# Picking one of the crystals of space group P3m1 by its band gap

The task was to find a crystal with a band gap of 4.817 eV, within 0.200 eV, among 9 crystals of space group P3m1. Calculations used BLYP in VASP 6.6.1, one crystal after another. The geometries came from an earlier relaxation with PBEsol. For each candidate, the mean atomic mass was known in advance. The table gives it.

```
candidate,mean atomic mass (u)
Ge3C,57
Si3CO8,19
ZrSi3O8,25
SiGe3Sn2,81
Si3GeO8,24
Si3SnO8,28
AlGa2AsP2,51
AlGa2SbP2,58
AlAuTe2,120
```

Among crystals of space group P3m1, a higher mean atomic mass had mostly gone with a smaller band gap in earlier results. We used this to choose.

We started with ZrSi3O8. It gave 4.556 eV. This was too low. We picked Si3CO8, with a lower mean atomic mass of 19 u. The result was 5.113 eV. That was too high. So a crystal with a higher mean atomic mass came next: Si3GeO8, with 24 u. It gave 4.777 eV. The crystal matched the target. We stopped here.